The aim was to find, among 13 films that contain indium, one whose surface energy is 2.072 J/m² to within 0.070 J/m², calculating candidates one after another with PET-MAD-S 1.6+D3(BJ) in UPET. Earlier calculations provide the mean nearest-neighbour distance for the candidates, as summarised in the table.

```
candidate          crystal structure    film  mean nearest-neighbour distance (Å)
ScInN2(100)                     C2/m   4.8 Å                               2.1027
InN(11-20)                  wurtzite   3.5 Å                               2.0494
AlIn4Sb5(100)                   Imm2   9.1 Å                               2.7470
AlIn2Sb2As(11-20)               P3m1   9.0 Å                               2.6376
InAgSe2(110)                   I-42d  10.9 Å                               2.5693
GaInSbAs(11-20)                  R3m   8.8 Å                               2.5290
InAlSb2(11-20)                   R3m   4.5 Å                               2.6631
ZnIn2Se4(101)                  I-42m   5.1 Å                               2.5091
RbInBr4(010)                  P2_1/c   3.6 Å                               2.7194
GaIn4As5(100)                   Imm2   8.6 Å                               2.5471
GaInP2(11-20)                   P3m1   6.0 Å                               2.3779
InSb(110)                zinc blende  11.5 Å                               2.8054
Al2GaInN4(010)                    Cm   6.5 Å                               1.8662
```

The choice is guided by earlier results for films that contain indium, in which a larger mean nearest-neighbour distance mostly came with a lower surface energy.

Starting with GaIn4As5(100), we obtain 0.690 J/m².

The value is below the target, and the next candidate therefore has a smaller mean nearest-neighbour distance. For InN(11-20), with 2.0494 Å, the result is 1.431 J/m².

Since the result is too low, we chose Al2GaInN4(010), whose mean nearest-neighbour distance is smaller at 1.8662 Å, and obtained 2.115 J/m².

The result falls within the tolerance, so this is the crystal the search was looking for.